**Target density of KNa2CuO2 (I4mm): determination of the pressure**

At which pressure does the density of KNa2CuO2 (I4mm) reach 3.339 g/cm³, within 0.030 g/cm³? Calculations with r2SCAN in VASP answer this. Settings other than 0, 4, 8 and 12 GPa are not available.

The search begins at 0 GPa, giving 2.989 g/cm³. The current value is too low. It is known that pressure raises the density, so the search moves to 4 GPa and obtains 3.324 g/cm³. The result is within the tolerance, so the search stops here, after two runs.